The band gap of MoAsF (R3m) as a function of strain along [1-100] under uniaxial stress

This section locates, by G0W0@PBE calculations in VASP, the strain along [1-100] under uniaxial stress for which the band gap of MoAsF (R3m) equals 1.46 eV within 0.01 eV. The geometries entering these calculations had been relaxed with PBE+D3(BJ). Calculations are available only at 0, +0.75, +1.5 and +2.25 %.

We begin at 0 %, which gives 1.55 eV. At the extreme setting the first result was too high, which leaves settings on one side only. The next run, at +0.75 %, gave 1.52 eV. From the last two runs, a linear estimate puts the target at about +2.25 %. The closest available setting is +2.25 %, which gives 1.46 eV. The result meets the target of 1.46 eV within the tolerance, ending the search after three runs.